## Screening crystals that contain germanium for a target shear modulus

Among 9 crystals that contain germanium, I look for one with a shear modulus of 83 GPa, within 3 GPa, calculating one candidate at a time with PBE in VASP.

Here is the mean nearest-neighbour distance for each candidate, as known from earlier calculations.

```
candidate	structure	mean nearest-neighbour distance (Å)
GeSnS2	R3m	2.6809
HfSi2GeO8	Pmmm	1.8622
MgGeO3	Cm	1.8471
Ge3Pb	Cmcm	2.5583
ZnGeN2	R-3m	2.1016
GeSn	zinc blende	2.6909
RbGeBr3	cubic perovskite	3.0150
Hf4SiGeSn2O16	Pmmm	1.9596
Si4Ge3Sn	P-43m	2.4624
```

Earlier results for crystals that contain germanium show that those with a larger mean nearest-neighbour distance mostly have a lower shear modulus, and I use that to guide the choice.

For GeSn, the first candidate, the shear modulus comes out at 29 GPa. The value is too low. Next is ZnGeN2, with a smaller mean nearest-neighbour distance of 2.1016 Å, and it gives 83 GPa. That is within the tolerance, so this is the crystal the search was for.